Calculations with HSE06@PBE in GPAW are used to find at which thickness of a film with (11-20) faces the electron affinity of MgCdTe2 (P3m1) comes to 3.275 eV, within 0.020 eV. Before these calculations, the structures were relaxed with another method, PBEsol. Runs could be performed at 4.6, 6.9, 9.1 and 11.4 Å and at no other settings.

A first calculation at 11.4 Å gives 3.330 eV.

With the first run placed at the extreme end of the range and its result too high, the search could only move in one direction. 9.1 Å was therefore tried next, giving 3.271 eV.

The result falls within the tolerance, which concluded the search.